**Solving for biaxial strain in the (0001) plane: the strain normal to the plane of NaTi2BiO6 (R3)**

We look for the biaxial strain in the (0001) plane that brings the strain normal to the plane of NaTi2BiO6 (R3) to 0.75 % within 0.10 %, using r2SCAN in VASP 6.6.1. Runs are possible at -2.4, -1.2, +1.2 and +2.4 %, and at no other setting.

The search begins at +1.2 %, which gives -0.65 %. We know that a crystal that is stretched in a plane usually gets thinner across it. With the current value too low, this points to -2.4 %, which yields 1.73 %. A linear estimate puts the target at about -0.9 %. The closest available setting is -1.2 %, which yields 0.79 %. That is close enough to the target 0.75 %, and the search ends. It takes three runs in total.